Task: find the pressure at which TiTa2NbRu4 (Cmmm) has a lattice parameter a of 6.5597 Å (tolerance 0.0070 Å). Calculations are run with PBE in VASP. Runs are possible only at the following settings: 0, 4, 8 and 16 GPa.

Starting at 0 GPa, a value of 6.6145 Å is found. The value so far is too high. Since pressure usually shortens the lattice parameters, the next setting was taken on the side this indicates: 8 GPa, which gave 6.5401 Å. The target lies between the results at 0 GPa and 8 GPa, so 4 GPa is taken next. It gives 6.5760 Å. The results for the neighbouring settings 4 GPa and 8 GPa enclose the target of 6.5597 Å, but neither lies within the tolerance, so no suitable setting was found. The nearer of the two is 4 GPa, which gave 6.5760 Å. Interpolating linearly, the target is reached at about 5.8 GPa.

All runs described above are listed below in the order in which they were carried out.

```
pressure (GPa)   a (Å)
0               6.6145
8               6.5401
4               6.5760
```